### Screening crystals of three elements by band gap

The task is to find which of 12 crystals of three elements has a band gap of 3.6 eV, within 0.2 eV. The band gap is calculated with HSE06 in VASP 6.6.1, one candidate at a time. The table below gives the mean atomic mass of each candidate, which is known beforehand.

| candidate | mean atomic mass (u) |
|---|---|
| B2SbAs (Cm) | 55 |
| Sc2Ge2O7 (C2/m) | 32 |
| GaCuTe2 (I-42d) | 97 |
| MgHg3Te4 (P-43m) | 142 |
| In2TeS4 (I4/m) | 69 |
| HfPb3O8 (Immm) | 77 |
| SnSiO4 (Pmma) | 35 |
| Mn2AlCo (F-43m) | 49 |
| BaGeF6 (R-3m) | 40 |
| MgPb2S3 (Immm) | 89 |
| ZrSn3O8 (I-42m) | 48 |
| ZrSnO4 (Pmm2) | 46 |

The choice is guided by what earlier results show for crystals of three elements: a higher mean atomic mass usually comes with a smaller band gap. For BaGeF6, the first candidate, the calculation gives a band gap of 8.5 eV. To bring the value down, we move to a higher mean atomic mass and take MgPb2S3, at 89 u. The calculation gives 1.2 eV. To bring the value up, we move to a lower mean atomic mass and take B2SbAs, at 55 u. The calculation gives 1.3 eV. Since the value is too low, the next candidate is ZrSnO4, with a lower mean atomic mass of 46 u. Its result is 3.9 eV. A straight line through the last two results puts the target at a mean atomic mass of about 47 u. Of the remaining candidates, ZrSn3O8 comes nearest, at 48 u, and it gives 3.6 eV. This crystal satisfies the search, which ends here after five runs.